Which of 13 crystals that contain yttrium has a band gap of 4.39 eV, within 0.10 eV? We compute the band gap one candidate at a time with PBEsol in VASP 6.6.1.

The mean atomic mass is already known for all candidates:

| candidate | structure | mean atomic mass (u) |
|---|---|---|
| YGa3In2N6 | P31m | 51 |
| Y3GaN4 | P-43m | 49 |
| Y2MgNiAu | Cmmm | 92 |
| Y2Sc3GaN6 | P3m1 | 39 |
| YBiH2O4 | Pm | 45 |
| Y2AlGaAs4 | Cm | 72 |
| Y2NbSbO8 | C2 | 43 |
| YAlInN3 | Imm2 | 45 |
| YCu3Au2O6 | C2/m | 64 |
| YSc2AlO6 | R3 | 30 |
| LaYO3 | R32 | 55 |
| La2YSc3O9 | P3m1 | 43 |
| LuYPt2Sb2 | P-4m2 | 150 |

Among crystals that contain yttrium, a higher mean atomic mass has mostly gone with a smaller band gap in earlier results. The choice follows this. Starting with YCu3Au2O6, the band gap comes out as 0.53 eV. Below the target, hence YSc2AlO6 next, whose mean atomic mass of 30 u is lower. Result: 4.39 eV. The result is within tolerance, so this is the crystal sought, and the search ends after two runs.